## A target energy above the bulk among sheets that contain tin

The question is which of 15 sheets that contain tin has an energy above the bulk of 0.385 J/m², within 0.007 J/m². I calculated the energy above the bulk with LDA in CP2K 2026.2, one candidate at a time.

The table below lists the mean nearest-neighbour distance of each candidate, as known from earlier calculations.

| candidate | form | mean nearest-neighbour distance (Å) |
|---|---|---|
| SnO2 | 3 layers | 2.081 |
| VSnS4 | single layer | 2.378 |
| SiSnTe2S2 | 3 layers | 2.493 |
| MgSnO2 | single layer | 2.023 |
| Sn2BiSb3Te8 | 2 layers | 3.027 |
| TiSn2Se2S4 | 2 layers | 2.490 |
| SnSe2 | single layer | 2.687 |
| ZnSnSe2 | single layer | 2.527 |
| Sn3Se4S2 | 2 layers | 2.623 |
| Sn2SeS3 | single layer | 2.571 |
| ZrTiSn2S8 | single layer | 2.442 |
| CdSn3O4 | single layer | 2.150 |
| ZrSnS4 | single layer | 2.527 |
| GeSn3Se8 | 2 layers | 2.620 |
| TiSn4S10 | single layer | 2.500 |

What helps here is that, in earlier results for sheets that contain tin, a larger mean nearest-neighbour distance has mostly come with a lower energy above the bulk. So the mean nearest-neighbour distance can guide which one to check.

I started with ZrTiSn2S8, which gives 0.247 J/m². Since the result is below the target, I picked a crystal with a smaller mean nearest-neighbour distance, SnO2 with 2.081 Å, and got 0.319 J/m². Too low. Moving to a smaller mean nearest-neighbour distance, the next candidate is MgSnO2 (2.023 Å), which gives 0.381 J/m². It's within the tolerance, so this is the one. Total: three runs.